**Choosing the pressure that gives AlCo (CsCl type) its target density**

Which pressure gives AlCo (CsCl type) a density of 6.52 g/cm³, within 0.03 g/cm³? Runs with PW91 in SIESTA settle this. Only 0, 5, 10 and 15 GPa may be used as settings for the runs.

Run 1 at 0 GPa: 6.11 g/cm³. The current result is too low. Given that pressure raises the density, 5 GPa is the sensible next choice, and it yields 6.28 g/cm³.

A linear estimate from the last two runs puts the target near 12.1 GPa. We take the closest setting, 10 GPa, and obtain 6.44 g/cm³. Continuing in the same direction, at 15 GPa the result is 6.57 g/cm³. Neither 10 GPa nor 15 GPa gives a result within the tolerance, although the target of 6.52 g/cm³ lies between them and no setting exists in between. The closest result is that of 15 GPa, namely 6.57 g/cm³. A straight line through the two results meets the target at about 13.1 GPa.